**Mean nearest-neighbour distance of Co2NiAg (P3m1) as a function of strain along [0001] under uniaxial stress**

At what strain along [0001] under uniaxial stress does the mean nearest-neighbour distance of Co2NiAg (P3m1) come to 2.5403 Å, within 0.0005 Å? Calculations with EAM in LAMMPS 22 Jul 2025 answer this. Results are available solely for -1, -0.5, 0, +0.5 and +1 %.

Run one, at −1 %, gives 2.5354 Å. The result is too low, and because stretching a crystal usually moves its atoms apart, the correction points toward −0.5 %. The run there gives 2.5378 Å. A linear estimate places the target at about +0.02 %. The run at the nearest setting, 0 %, yields 2.5402 Å. As this lies within the tolerance, no further runs are needed. The search took three runs.

A complete list of the runs, in the order made, follows.

```
strain (%)  mean nearest-neighbour distance (Å)
−1                                       2.5354
−0.5                                     2.5378
0                                        2.5402
```